Picking one of the crystals that contain molybdenum by its maximum lasting d-shell moment

We have 13 crystals that contain molybdenum. We want one with a maximum lasting d-shell moment of 0.23 μB, give or take 0.02 μB. Each candidate is calculated separately with PBEsol+DMFT in w2dynamics 1.1.5 on the bands of Quantum ESPRESSO 7.5. The structures used here were not relaxed with the same method. They were relaxed beforehand with PBEsol. The calculations assume a paramagnet at 600 K.

The next table shows one known value per candidate. It is the maximum instantaneous d-shell moment, taken from earlier calculations.

```json
[
  {"candidate": "HfMoSi2C4 (P3m1)", "max. instantaneous moment of a d shell (μB)": 1.73},
  {"candidate": "RuWMoO8 (Cm)", "max. instantaneous moment of a d shell (μB)": 1.58},
  {"candidate": "V3Mo (P4/mmm)", "max. instantaneous moment of a d shell (μB)": 1.92},
  {"candidate": "MoO2 (P4_2/mnm)", "max. instantaneous moment of a d shell (μB)": 2.10},
  {"candidate": "Co3Mo (P6_3/mmc)", "max. instantaneous moment of a d shell (μB)": 1.77},
  {"candidate": "MoN (rock salt)", "max. instantaneous moment of a d shell (μB)": 1.71},
  {"candidate": "MoP (NiAs type)", "max. instantaneous moment of a d shell (μB)": 1.72},
  {"candidate": "ZrCrMoN3 (Imm2)", "max. instantaneous moment of a d shell (μB)": 2.01},
  {"candidate": "WMoN2 (P3m1)", "max. instantaneous moment of a d shell (μB)": 1.75},
  {"candidate": "HfMo2 (cubic Laves)", "max. instantaneous moment of a d shell (μB)": 1.76},
  {"candidate": "Al2PtMo (P4/mmm)", "max. instantaneous moment of a d shell (μB)": 1.79},
  {"candidate": "NbMo (CsCl type)", "max. instantaneous moment of a d shell (μB)": 1.75},
  {"candidate": "TaMo (CsCl type)", "max. instantaneous moment of a d shell (μB)": 1.73}
]
```

Earlier work on crystals that contain molybdenum gives us a hint. If the maximum instantaneous d-shell moment is larger, the maximum lasting d-shell moment is mostly larger as well. We follow this hint when choosing.

The search starts at HfMo2. There the maximum lasting d-shell moment is 0.00 μB. The target is higher than this. We move to a crystal with a larger maximum instantaneous d-shell moment. That is Al2PtMo, at 1.79 μB. The result is 0.40 μB. The value lies above the target. The next candidate should have a smaller maximum instantaneous d-shell moment. Co3Mo has 1.77 μB, and it gives 0.24 μB. This is the crystal we were looking for. The search stops here.